This work finds, by PET-OMat-S calculations with UPET 0.3.1, the biaxial strain in the (001) plane for which the volume per atom of ZrCo2 (cubic Laves) equals 13.82 Å³ to within 0.01 Å³. Runs are available at 0, +0.5, +1 and +1.5 % and at no intermediate values.

Starting from 0 %, the result is 13.68 Å³. At this stage the result is too low. It is known that stretching a crystal usually gives it more volume. The search therefore moves to +1 %, which yields 13.82 Å³. The result agrees with the target of 13.82 Å³ within the tolerance, and the search is complete.